The candidates are 9 crystals of space group R3m that contain oxygen. The goal is a minimum direct gap of 3.8 eV, within 0.1 eV. Each candidate is calculated separately with PBE+D3(BJ) in CP2K 2026.2. The crystal structures were relaxed beforehand with PBE. The search uses the known mean atomic mass of each candidate, given below.

```
candidate  mean atomic mass (u)
Zn4CdO5                    45.4
Zn3Ga2O6                   39.2
ZnAlGaO4                   32.3
GaInCdO4                   51.6
Al2O3                      20.4
MgZn4O5                    36.6
Zn3GaInO6                  43.3
InGaZnO4                   44.8
KBrO3                      33.4
```

Earlier results for crystals of space group R3m that contain oxygen show that those with a higher mean atomic mass mostly have a smaller minimum direct gap. This guides the choice of candidates.

1. The first candidate is Zn4CdO5. Its minimum direct gap comes out as 0.2 eV.
2. The result lies below the target. The search moves to a lower mean atomic mass. The next candidate is Al2O3, with 20.4 u. It yields 4.0 eV.
3. The target is lower than this result. The next choice is KBrO3, whose mean atomic mass is higher, at 33.4 u. It gives 3.8 eV.

This crystal is the one that was looked for. The search ends here.